### Searching over pressure for a target minimum direct gap in Mg2IBr3 (P3m1)

For Mg2IBr3 (P3m1) I wanted the pressure at which the minimum direct gap reaches 2.73 eV, within 0.01 eV. I searched for it with LDA calculations in Elk 10.4.9. I took the crystal structures as relaxed with PBE+D3(BJ) and did not relax them again. The available settings are 0, 1, 2 and 3 GPa. No runs are possible between or beyond these values.

My first run was at 3 GPa. It gave 2.84 eV. My first run used a setting at one end of the available range, and its value was already too high. That left only the settings on one side, so I ran 2 GPa next, which gave 2.80 eV. Drawing a straight line through the last two results, I expected the target near 0.3 GPa. The closest setting I could use was 0 GPa, which gave 2.73 eV. Since this lies within the tolerance, no further runs were needed. The search took three runs in total.